Which of 10 crystals of space group P4/mmm that contain bismuth has a density of states near the Fermi level of 0.45 states/eV per atom, within 0.02 states/eV per atom? The density of states near the Fermi level is calculated with PBE in VASP, one candidate at a time.

From earlier calculations, the volume per atom is known for every candidate:

```
candidate,volume per atom (Å³)
BaCr2Bi2O,23.87
LiBi,24.06
GaBi,26.72
InPt6Bi,17.30
Sr2NbBiO6,15.57
BaPd2Bi2,28.29
BaCo2Bi2O,22.72
TiAlBi2O6,11.79
Sr2TaBiO6,15.66
Ba2TaBiO6,16.36
```

For crystals of space group P4/mmm that contain bismuth, earlier results link a larger volume per atom to a higher density of states near the Fermi level in most cases, which helps pick the next candidate.

Starting with Ba2TaBiO6 gives 0.09 states/eV per atom.

Too low. Next comes BaCr2Bi2O, with a larger volume per atom of 23.87 Å³. Result: 0.68 states/eV per atom.

By a straight line through the two latest results, the target lies near a volume per atom of 20.94 Å³. BaCo2Bi2O, at 22.72 Å³, is nearest and gives 1.08 states/eV per atom.

The result of BaCo2Bi2O is further from the target, not closer. So more than the volume per atom is at work. The search goes on. Since the value is too high, InPt6Bi is tried next for its smaller volume per atom of 17.30 Å³. It gives 0.44 states/eV per atom.

This is the crystal that was looked for, so the search ends.